# Target volume per atom in crystals of space group P4/nmm

Using PBE+U in VASP, the volume per atom is calculated for candidates from 13 crystals of space group P4/nmm in turn until one lies within 0.40 Å³ of 15.02 Å³.

The candidates and their known mean atomic mass are as follows.

```
candidate  mean atomic mass (u)
Ba2CrO3F                  56.24
MnTl2SiO5                 63.53
EuAl2Au2                 119.97
NaMn2BiO4                 50.73
LiFePd2O4                 42.45
DyVTlO4                   68.83
EuNi2Bi2                 137.46
YVAgO4                    44.53
LiNiOF                    25.16
NaNi2BiO4                 51.67
CdCo2GeO5                 42.54
EuZn2GaGe                 85.01
GdPt3Si                  154.12
```

The choice is guided by earlier results for crystals of space group P4/nmm: a larger volume per atom is mostly found where the mean atomic mass is higher. Starting with EuZn2GaGe, the result is 20.28 Å³. Above target. Next is LiNiOF, chosen for its lower mean atomic mass (25.16 u), with the result 9.01 Å³. Fitting a straight line to the last two points gives a target mean atomic mass near 57.08 u. Ba2CrO3F, with 56.24 u, is the nearest candidate left and gives 16.10 Å³. Joining the two most recent results by a straight line indicates a mean atomic mass of about 51.51 u. Among those left, NaNi2BiO4 (51.67 u) lies nearest and gives 15.02 Å³. The value falls inside the tolerance. This is the crystal the search was for.